## Selecting a crystal from crystals that contain oxygen by its band gap

Among 8 crystals that contain oxygen, I look for one whose band gap is 1.5 eV within 0.2 eV. Each candidate gets its own BLYP+D4 calculation in the unnamed plane-wave code. The candidates and their known mean atomic mass are as follows.

```
candidate,mean atomic mass (u)
SrBiSbO6 (P312),57.2
SrSb2O6 (P-31m),47.5
SiO2 (I4_1/amd),20.0
LaAlO3 (cubic perovskite),42.8
SiO2 (C2),20.0
SrBi2O6 (P-31m),66.8
SiO2 (P1),20.0
SiO2 (rutile),20.0
```

The choice follows what earlier results show for crystals that contain oxygen, namely that the band gap tends to fall as the mean atomic mass rises.

For SrSb2O6, the first candidate, the band gap comes out as 2.8 eV. Too high, so I move to a higher mean atomic mass and pick SrBiSbO6 (57.2 u). The result is 1.5 eV. With this crystal the search is complete after two runs.